This search asks which strain along [0001] under uniaxial stress gives BaTiO3 (R3m) a density of 5.652 g/cm³, to within 0.010 g/cm³. Each step is a SevenNet-0 calculation in SevenNet. Each candidate setting must come from this list: -3, -1.5, 0, +1.5 and +3 %.

The first run, at 0 %, gives 5.720 g/cm³. The current value is too high. It is known that stretching a crystal usually lowers its density, so the search shifts to +1.5 % and finds 5.646 g/cm³. This result lies close enough to the target of 5.652 g/cm³, and the search ends after two runs.